The task is to find the biaxial strain in the (0001) plane that brings the in-plane stress of TaNbCo4 (P-3m1) to -3.8 GPa, within 0.7 GPa. Each run uses MACE-MPA-0 in MACE 0.3.16. Runs are possible at -2, -1, +1 and +2 % only.

Starting at +1 %, the calculation gives 3.1 GPa. So far the result is too high, and more stretching needs more tensile stress. The next run therefore uses -1 % and yields -3.4 GPa. The value falls within the tolerance of the target, which ends the search.